# Screening films that contain calcium by ionisation energy

Here the goal is an ionisation energy of 6.3 eV, to within 0.1 eV, among 9 films that contain calcium. I did the calculations one by one with PBE0@PBE in GPAW. Before these calculations, the geometries had already been relaxed with r2SCAN.

The table below lists the band gap of every candidate, as known from earlier calculations.

| candidate | crystal structure | film | band gap (eV) |
|---|---|---|---|
| CaSO4(100) | Cmcm | 10.5 Å | 8.24 |
| CaSe(110) | rock salt | 6.2 Å | 2.89 |
| CaCN2(11-20) | R-3m | 5.6 Å | 4.19 |
| CsCaBr3(10-10) | P6_3/mmc | 13.4 Å | 6.58 |
| CaGaGeH(11-20) | P3m1 | 4.2 Å | 1.68 |
| Ca2PI(11-20) | R-3m | 17.2 Å | 3.01 |
| CaC2(010) | C2/c | 6.1 Å | 4.09 |
| CaCd2P2(11-20) | P-3m1 | 4.3 Å | 2.43 |
| CaCd2C3N6(010) | C2/m | 10.7 Å | 4.46 |

Among films that contain calcium, a larger band gap has mostly gone with a higher ionisation energy in earlier results. I relied on that when picking candidates.

I started with CsCaBr3(10-10), which gives 7.3 eV. With the value too high, the next candidate is CaCd2C3N6(010), with a smaller band gap (4.46 eV). It yields 6.5 eV. A straight line through the last two results puts the target at a band gap of about 3.93 eV. Of the candidates left, CaC2(010) comes nearest with 4.09 eV, and it gives 6.2 eV. So this crystal is the answer, after three runs.